A maximum gap near the Fermi level of 1.62 eV is wanted, within 0.10 eV. The candidates are 10 indium-doped crystals. Each is calculated in turn, with r2SCAN in the unnamed plane-wave code. Earlier calculations give the following values of distance to the site's neighbours for the candidates.

| candidate | crystal structure | defect | mean distance to neighbours (Å) |
|---|---|---|---|
| Si3SnO8 | Immm | In-doped, cell of 48 atoms | 2.047 |
| ZrTiPb2O6 | P4mm | In-doped, cell of 30 atoms | 2.288 |
| SrSnB2O6 | R-3 | In-doped, cell of 40 atoms | 2.144 |
| SiGeSnN4 | Pm | In-doped, cell of 28 atoms | 2.058 |
| ZrO2 | P2_1/c | In-doped, cell of 48 atoms | 2.224 |
| CaHgGeSe3 | P-6 | In-doped, cell of 36 atoms | 2.499 |
| ZnSiN2 | I-42d | In-doped, cell of 32 atoms | 2.160 |
| ZnHgS2 | P6_3mc | In-doped, cell of 32 atoms | 2.498 |
| SiGeSn2O8 | Cmm2 | In-doped, cell of 48 atoms | 2.112 |
| Zn2GeSnAs4 | I-4 | In-doped, cell of 40 atoms | 2.612 |

It has been found for indium-doped crystals that, where the distance to the site's neighbours is larger, the maximum gap near the Fermi level is mostly smaller. This guides the search.

A first calculation is made for In-doped ZrO2. It gives 4.02 eV. The result is too high. A larger distance to the site's neighbours is therefore sought. In-doped Zn2GeSnAs4 is chosen (2.612 Å), and it gives 0.49 eV. A linear estimate points to a distance to the site's neighbours of about 2.488 Å. Among the remaining crystals, In-doped ZnHgS2 is closest (2.498 Å). For it, 0.64 eV is found. This is too low. So a crystal with a smaller distance to the site's neighbours is taken next: In-doped ZrTiPb2O6, with 2.288 Å. It gives 0.88 eV. Among the untried candidates, none has a distance to the site's neighbours between 2.224 Å and 2.288 Å. This interval is where the wanted crystal is expected, given the results so far and the search rule. The search is therefore ended without a hit. The closest value was 0.88 eV, for In-doped ZrTiPb2O6.